The task is to find the pressure at which the mean nearest-neighbour distance of GaIn2Se2S2 (P3m1) reaches 2.45 Å, within 0.01 Å. Each run is an r2SCAN+D3(BJ) calculation in GPAW. Runs are available only at the following settings: 0, 2, 4 and 8 GPa.

A first calculation at 0 GPa gives 2.49 Å.

4 GPa is chosen next because the value is too high and pressure usually brings the atoms closer together. The calculation returns 2.45 Å. This value is close enough to the target, and the search stops here.